Among 15 crystals of two elements, we look for an isotopically pure lattice thermal conductivity at 300 K of 25 W/(m K), allowing a tolerance of 2 W/(m K). The isotopically pure lattice thermal conductivity at 300 K is computed with PET-OMAD-S in UPET, one candidate at a time. The table below lists the transverse speed of sound of the candidates, as obtained in earlier calculations.

| candidate | transverse speed of sound (km/s) |
|---|---|
| Si3Ge11 (R3m) | 2.983 |
| CdSe (zinc blende) | 1.611 |
| SiGe (zinc blende) | 3.427 |
| InAs (zinc blende) | 2.173 |
| FeSi (P2_13) | 4.427 |
| Si9Sn (I-4) | 3.891 |
| MgSe (wurtzite) | 1.852 |
| GaAs (Pa-3) | 2.571 |
| Ga2O3 (C2/m) | 3.521 |
| GeO2 (I-42d) | 2.362 |
| ZnO (rock salt) | 3.202 |
| Si9C (I-4) | 5.102 |
| OsAs2 (Pnnm) | 3.098 |
| RuP2 (Pnnm) | 4.279 |
| Si9Ge (Imm2) | 4.302 |

Earlier results for crystals of two elements show a tendency for the isotopically pure lattice thermal conductivity at 300 K to be higher when the transverse speed of sound is higher. This is used to guide the selection.

1. Starting with CdSe, we obtain an isotopically pure lattice thermal conductivity at 300 K of 9 W/(m K).
2. Since the result is too low, the next candidate should have a higher transverse speed of sound. We choose InAs, with 2.173 km/s, and obtain 21 W/(m K).
3. A straight line through the last two results puts the target at a transverse speed of sound of about 2.360 km/s. Of the crystals left, GeO2 comes nearest, with 2.362 km/s, and gives 14 W/(m K).
4. The calculation for GeO2 does not follow the rule of thumb, since the result moves away from the target. Other factors besides the transverse speed of sound matter, so we continue. Since the result is too low, the next candidate should have a higher transverse speed of sound. We choose GaAs, with 2.571 km/s, and obtain 10 W/(m K).
5. With GaAs, the value moves away from the target rather than toward it, showing that the transverse speed of sound is not the only factor. The search goes on. With the result below the target, we continue with OsAs2, whose transverse speed of sound is higher at 3.098 km/s. It gives 24 W/(m K).

With this result, the crystal sought has been found, after five runs in total.